Which share of Pd replaced by Au gives SrZrPd2Sb2 (R3m) a lattice parameter c of 23.955 Å? A result within 0.006 Å counts as a hit. Runs are made with PBEsol in VASP 6.6.1. The calculations can be done only at 0, 7.14, 12.5 and 25 %.

We start at 0 %. The result is 23.790 Å.

The first run sits at one end of the available settings. Its value is too low. Settings on one side remain to be tried. Next comes 7.14 %, with a result of 23.955 Å.

The value lies within the tolerance. We stop after two runs.